# Finding a crystal with a target mean nearest-neighbour distance among crystals that contain indium

I ask which of 15 crystals that contain indium has a mean nearest-neighbour distance of 1.683 Å, within 0.030 Å, and calculate the mean nearest-neighbour distance one candidate at a time with PBE+D3(BJ) in VASP.

The mean atomic mass is already known for every candidate and is listed below.

| candidate | mean atomic mass (u) |
|---|---|
| In2B4P3N3 (Amm2) | 33.99 |
| In6Te4SeS (Cm) | 109.20 |
| In2Te2S (R3m) | 103.38 |
| NbInP2Cl2 (P2/m) | 56.76 |
| In3Ag7 (P3m1) | 109.95 |
| In4Te3S3 (C2/m) | 93.83 |
| Al2GaInSe6 (Cm) | 71.23 |
| Ga5InTe6 (Cm) | 102.42 |
| In4Se3S (P3m1) | 91.03 |
| In2Sb2Te5Se (R3m) | 119.01 |
| InB2As3 (P-6m2) | 60.20 |
| In4P3Cl3 (P-1) | 65.86 |
| InCuP2Se6 (P-31c) | 71.41 |
| InSbTe3 (C2/m) | 123.88 |
| Ga3In9Te2Se9S (P31m) | 93.36 |

Among crystals that contain indium, a higher mean atomic mass has mostly gone with a larger mean nearest-neighbour distance in earlier results, and I rely on this to choose among the candidates.

A first calculation for In2Sb2Te5Se yields 2.954 Å.

The value lies above the target, so I select In2B4P3N3, with a lower mean atomic mass of 33.99 u. I find 1.698 Å.

This crystal matches the target of 1.683 Å within the tolerance, so it is the one I was looking for. The search took two runs.